Calculations with PBE in GPAW are run on 8 crystals of space group P6/mmm that contain nickel, one after the other, until one has a formation energy of -0.3310 eV/atom within 0.0100 eV/atom. We already have the mean atomic mass for every candidate, as follows.

| candidate | mean atomic mass (u) |
|---|---|
| Zn4NiCu | 63.96 |
| ScNi5 | 56.40 |
| YNi5 | 63.73 |
| LaNi3Sn2 | 92.07 |
| LaNi5 | 72.06 |
| CaZrNi6Si4 | 49.65 |
| CaNi5 | 55.59 |
| KNi2Hg9 | 163.48 |

Earlier results for crystals of space group P6/mmm that contain nickel show that those with a higher mean atomic mass mostly have a higher formation energy. This guides the choice. First candidate: LaNi3Sn2. Result: -0.3157 eV/atom. The value is above the target, so we pick a lower mean atomic mass. LaNi5 has 72.06 u and gives -0.2772 eV/atom. LaNi5 did not follow the expected trend. Its result moved away from the target, so the mean atomic mass does not explain everything. The search continues. To bring the value down, a crystal with a lower mean atomic mass is chosen. This is YNi5 (63.73 u), which gives -0.3322 eV/atom. This is the crystal sought. The search ends after three runs.